# Screening crystals that contain indium for a target minimum direct gap

Among 11 crystals that contain indium, which one has a minimum direct gap equal to 3.5 eV, to within 0.1 eV? We answer this by calculating the minimum direct gap of candidates in turn, using HSE06@PBE in GPAW. All geometries were taken from earlier relaxations with PBEsol.

The known mean atomic masses of the candidates are these.

<table>
<tr><th>candidate</th><th>structure</th><th>mean atomic mass (u)</th></tr>
<tr><td>Ga3In2As3P2</td><td>Cm</td><td>73</td></tr>
<tr><td>NbInS2O2</td><td>P2_1</td><td>51</td></tr>
<tr><td>AlGaIn2N4</td><td>Pc</td><td>48</td></tr>
<tr><td>AlGa2InP4</td><td>Pm</td><td>51</td></tr>
<tr><td>NaInGeF6</td><td>F-43m</td><td>36</td></tr>
<tr><td>Al5InSb6</td><td>P31m</td><td>82</td></tr>
<tr><td>Al3InO6</td><td>R32</td><td>29</td></tr>
<tr><td>NaInS2</td><td>I-42d</td><td>50</td></tr>
<tr><td>InAsOF5</td><td>C2/m</td><td>38</td></tr>
<tr><td>GaInTeS</td><td>Pmn2_1</td><td>86</td></tr>
<tr><td>Ca2In2O5</td><td>Ima2</td><td>43</td></tr>
</table>

We are guided by earlier results for crystals that contain indium: within this group, a higher mean atomic mass mostly goes with a smaller minimum direct gap. The search opens with AlGaIn2N4, which gives 2.0 eV. To bring the value up, we move to NaInGeF6, whose mean atomic mass of 36 u is lower. Its result is 5.1 eV. The straight line through the last pair of results reaches the target at a mean atomic mass of about 42 u. We therefore take Ca2In2O5, whose mean atomic mass is 43 u, and find 2.4 eV. Drawing a straight line through the two most recent results, we expect the target near a mean atomic mass of 40 u. The closest remaining candidate is InAsOF5, at 38 u, which yields 2.5 eV. Taking the results so far together with the rule that has guided the search, the crystal we are looking for should have a mean atomic mass between 36 u and 38 u. None of the candidates not yet tried falls within that range, so the search ends here. The closest result was that of InAsOF5, at 2.5 eV.